## GaN (wurtzite): reaching a target band gap by varying the biaxial strain in the (10-10) plane

We vary the biaxial strain in the (10-10) plane for GaN (wurtzite). The goal is a band gap of 1.39 eV, within 0.03 eV. The calculations use PBEsol in VASP. The runs are limited to 0, +1, +2 and +3 %.

At +2 %, the first run gives 1.56 eV.

The result is above the target. We do not yet know the direction. A second run at +1 % gives 1.73 eV.

Draw a straight line through the last two results. It meets the target near +3.0 %. The closest setting we can use is +3 %, which gives 1.39 eV.

The tolerance is met. The search took three runs in total.